# Search among crystals that contain nitrogen for a given minimum direct gap

Target: minimum direct gap of 2.47 eV, within 0.10 eV, among 13 crystals that contain nitrogen. Method r2SCAN, program unnamed, one candidate per run. The crystal structures had been relaxed beforehand with PBE. For every candidate the mean atomic mass is known beforehand. It is given below.

```
candidate   structure  mean atomic mass (u)
GaIn3N4            Cm                  58.8
Si3N4           I-43d                  20.0
Si5PbN8            Pm                  32.8
GaAlN2           P3m1                  31.2
ZrTiN2O            Cc                  36.6
GaInN2            R3m                  53.1
HfGe5N8            Pm                  46.7
Au4N3F3            C2                  88.7
YScInN3          P3m1                  48.5
ZrWN2O2            Cm                  55.8
AlGa5N6          P31m                  38.3
AlGa2In3N6         Cm                  49.6
Al5P3N2           R3m                  25.6
```

The selection was guided by earlier results for crystals that contain nitrogen, according to which those with a higher mean atomic mass mostly have a smaller minimum direct gap.

1. Starting with ZrWN2O2, a minimum direct gap of 1.69 eV is obtained.
2. To raise the value, HfGe5N8 is calculated (mean atomic mass 46.7 u, lower): 1.96 eV.
3. From a straight line through the latest two points, a mean atomic mass of about 29.5 u is expected. GaAlN2 (31.2 u) is calculated next: 2.88 eV.
4. A straight line through the last two results puts the target at a mean atomic mass of about 38.1 u. Of those left, AlGa5N6 comes nearest (38.3 u) and gives 2.52 eV.

This crystal is the one sought, and the search ends here.